At which biaxial strain in the (111) plane does the volume per atom of BaTiO3 (cubic perovskite) come to 13.38 Å³, within 0.04 Å³? To answer this, PBE calculations are run in VASP 6.6.1 at several settings. Calculations are possible at -1.2, 0, +1.2 and +2.4 %. Settings in between these values are not covered.

A first run is made at +2.4 %. It gives 13.60 Å³. Because stretching a crystal usually gives it more volume, and the value so far is too high, the workflow moves to 0 %. This run gives 13.12 Å³.

A linear estimate from the last two results places the target near +1.3 %. The next run is therefore at +1.2 %, the closest setting available, and it gives 13.36 Å³. The search is complete after three runs, because this value is within the tolerance.